We want the minimum direct gap of BPO4 (P1) to equal 5.60 eV, within 0.01 eV. The setting we vary is the biaxial strain in the (001) plane. Each run is a PBEsol calculation in Quantum ESPRESSO 7.5. Only the following settings can be chosen for a run: -3, -2, -1 and 0 %.

Our starting point is 0 %. There the calculation gives 5.56 eV. A result that is too low at the outermost setting leaves only one direction open. The subsequent run therefore used −2 %, for which the value was 5.63 eV.

A linear estimate from the last two runs points to about −1.1 %. We cannot use that exact value. The closest setting is −1 %, and it gives 5.60 eV. This value lies within the tolerance. The search ends after three runs.